Calculations with PBEsol in the unnamed plane-wave code are used to determine the biaxial strain in the (010) plane at which GeSn5 (Cm) attains a density of 5.488 g/cm³, to within 0.010 g/cm³. Runs are possible at no settings other than 0, +1.2, +2.4 and +3.6 %, so the question can be answered only to within the spacing of this set.

The first run, at 0 %, gives 5.618 g/cm³.

It is known that stretching a crystal usually lowers its density. With the current value too high, this fixes the side on which the search must continue, and the run with +1.2 % returned 5.549 g/cm³.

Taking the last two results as lying on a straight line gives an estimate of about +2.3 % for the target. The closest setting available is +2.4 %, where the calculation gives 5.482 g/cm³.

The value is within the tolerance, so the search stops at this point.